**Adjustment of biaxial strain in the (001) plane to set the density of Fe3Ni2Pd (C2/m)**

For Fe3Ni2Pd (C2/m), the biaxial strain in the (001) plane is adjusted until the calculated density lies within 0.02 g/cm³ of 9.13 g/cm³. All runs use EAM in LAMMPS. Only the settings -2, -1, 0, +1 and +2 % can be computed.

Run 1: at 0 %, result 9.02 g/cm³. The current result is too low, and stretching a crystal usually lowers its density. The search therefore moves to -2 %. Result: 9.21 g/cm³. From the last two runs a linear estimate gives about -1.2 %, so the next run is at -1 %, the nearest setting to it. It returns 9.12 g/cm³. The tolerance is met, and no further runs are needed. The search took three runs.